**Finding the share of Sn replaced by Sr that gives SnTe (rock salt) a target lattice parameter a**

This workflow searches for the share of Sn replaced by Sr that brings the lattice parameter a of SnTe (rock salt) to 6.612 Å (tolerance 0.020 Å). Each run is a PBEsol calculation in VASP. No intermediate settings are available, as runs are limited to 0, 25, 50, 75 and 100 %.

Starting at 25 % gives a value of 6.384 Å.

Too low. A single run cannot indicate the direction of change, so we try 50 % next, which gives 6.474 Å.

Drawing a straight line through the two most recent points suggests about 88 %. The closest setting that can be used is 100 %, yielding 6.614 Å.

The result is close enough to 6.612 Å, and the search stops here after three runs.